I sought the biaxial strain in the (0001) plane at which the maximum zone-centre phonon frequency without LO shift of Zn2CdHgS4 (P3m1) reaches 291.24 cm⁻¹ within 0.50 cm⁻¹, using SevenNet-0 calculations in SevenNet. Calculations can be carried out only at the following settings: -1.2, 0, +1.2 and +2.4 %.

The initial calculation at 0 % resulted in 297.42 cm⁻¹. The result is too high, but one point cannot show the direction of change, so I added a run at -1.2 %. This gave 301.79 cm⁻¹. A straight line through the last two runs reaches the target at about +1.7 %. The nearest available setting is +1.2 %, which gave 293.76 cm⁻¹. The last two runs, joined by a straight line, point to about +2.0 %. At +2.4 %, the closest available setting, I obtained 291.03 cm⁻¹. The result agrees with the target within the tolerance, and the search was complete after four runs.

Below, each of the runs described above appears in the order in which I performed it.

| strain (%) | max. phonon at Γ, no LO shift (cm⁻¹) |
|---|---|
| 0 | 297.42 |
| -1.2 | 301.79 |
| 1.2 | 293.76 |
| 2.4 | 291.03 |